For TeH4C9N2 (C2/m), we seek the biaxial strain in the (001) plane at which the density equals 2.482 g/cm³ within 0.008 g/cm³, using HSE06+D3(BJ) calculations in the unnamed code. For reference, the available settings are -2, -1, 0, +1 and +2 %, and no others.

A first run is made at 0 %. The result is 2.565 g/cm³. So far the result is too high, and stretching a crystal usually lowers its density. The search therefore continues with +1 %, and the value becomes 2.522 g/cm³. A straight line through the last two runs reaches the target at about +1.9 %. The nearest available setting is +2 %, which gives 2.481 g/cm³. The result meets the target within the tolerance, which ends the search after three runs.